At which pressure does the lattice parameter a of Bi2SbS3 (P-3m1) reach 4.3716 Å, within 0.0005 Å? We answer this with LDA calculations in VASP. Runs are only possible at the settings 0, 0.5, 1, 1.5 and 2 GPa.

Starting at 0 GPa, the result is 4.3818 Å. Pressure usually shortens the lattice parameters. With the value so far too high, the search continues at 0.5 GPa, which yields 4.3792 Å.

A straight line through the two latest runs hits the target near 1.96 GPa, so the next run is at 2 GPa. It gives 4.3718 Å. With this result inside the tolerance, the search is complete.